We are looking among 11 crystals that contain cobalt for one with a Sommerfeld coefficient of 8.44 mJ/(K²·mol of atoms), give or take 0.30 mJ/(K²·mol of atoms). Candidates are calculated one by one with PBEsol+DMFT in w2dynamics. All structures used here come from an earlier relaxation with r2SCAN. DMFT describes the paramagnet at 600 K. We already have the quasiparticle mass enhancement of every candidate from earlier calculations. The table sums it up.

| candidate | mass enhancement |
|---|---|
| Ga2CoIr (P4/mmm) | 1.6 |
| CoSi (Pnma) | 1.4 |
| Co3PtSi4 (R3) | 1.2 |
| VAlCo2 (P4/mmm) | 1.8 |
| TaCo2Si2 (I4/mmm) | 1.2 |
| CoTe2 (CdI2 type) | 1.2 |
| NbCo6Mo (P4/mmm) | 1.7 |
| CoSiGe (P4/nmm) | 1.1 |
| Co2SiGe (P2_1) | 1.3 |
| FeCo8Ni3 (P-31m) | 2.3 |
| Al8Co (I4/mmm) | 1.1 |

Earlier work on crystals that contain cobalt gives a useful rule of thumb: larger quasiparticle mass enhancement, mostly larger Sommerfeld coefficient. That is what steers the next pick. Our first run is on CoTe2, which gives 1.28 mJ/(K²·mol of atoms). The result is below target, so a larger quasiparticle mass enhancement is called for. VAlCo2 has 1.8 and comes out at 8.46 mJ/(K²·mol of atoms). The search is done, since this crystal is the match. Total: two runs.